Finding the biaxial strain in the (100) plane at which ZrSiO4 (I4_1/amd) reaches a chosen density

The aim here is a density of 4.607 g/cm³ for ZrSiO4 (I4_1/amd), accurate to 0.005 g/cm³, and the setting to vary is the biaxial strain in the (100) plane. All runs use PBEsol in VASP 6.6.1. It is worth stating the constraint explicitly: the only settings available for runs are 0, +0.5, +1 and +1.5 %.

The first calculation is done at 0 %. It gives 4.644 g/cm³.

The value so far is too high. Since stretching a crystal usually lowers its density, the next setting should lie on the side this indicates, and so we take +0.5 %, which gives 4.610 g/cm³. That lies within the tolerance of the target, so the search ends here.